### A wanted volume per atom among crystals of four elements: search notes

Target: a volume per atom of 22.742 Å³ (tolerance 0.700 Å³) among 10 crystals of four elements. I run PBEsol in VASP on one candidate after another. The mean atomic mass of each candidate, known before the search:

| candidate | structure | mean atomic mass (u) |
|---|---|---|
| TiMoCN | P4/mmm | 42 |
| AlGaIn2P4 | Pm | 56 |
| CaGaTlN2 | Cm | 68 |
| Al4In2Sb3As3 | Cm | 77 |
| HfTi2WO8 | C222 | 49 |
| CoNiRhRu | Pc | 80 |
| Zn2SiGeN4 | P2_1 | 36 |
| Al4GaSb3P2 | R3m | 60 |
| CsRb3Au7Sn2 | R3m | 154 |
| Fe6Si2GeSn3 | P-6m2 | 68 |

For crystals of four elements, earlier results suggest that the volume per atom is mostly larger where the mean atomic mass is higher. I pick candidates on that basis.

1. I begin with Al4GaSb3P2 and get 25.410 Å³.
2. Since the value is too high, I pick HfTi2WO8, whose mean atomic mass is lower at 49 u. Result: 12.355 Å³.
3. A straight line through the last two results puts the target at a mean atomic mass of about 58 u. Of the candidates left, AlGaIn2P4 is nearest (56 u), and it gives 22.671 Å³.

It matches 22.742 Å³ within the tolerance, so this is the crystal I wanted.